The share of Ag replaced by Na at which AgCl (rock salt) attains a transverse speed of sound of 1.5 km/s, within 0.1 km/s, is sought through calculations with PBEsol in Quantum ESPRESSO. The computed data cover only the settings 0, 25, 50 and 100 %.

A first calculation at 100 % yields 2.6 km/s. With the first run at the end of the range already too high, the remaining candidates lie on one side. Of these, 50 % comes next and gives 1.8 km/s. By a straight line through the two latest runs, the target lies at about 31 %, so 25 % is next, giving 1.5 km/s. The result matches the target of 1.5 km/s within the tolerance, so the search ends after three runs.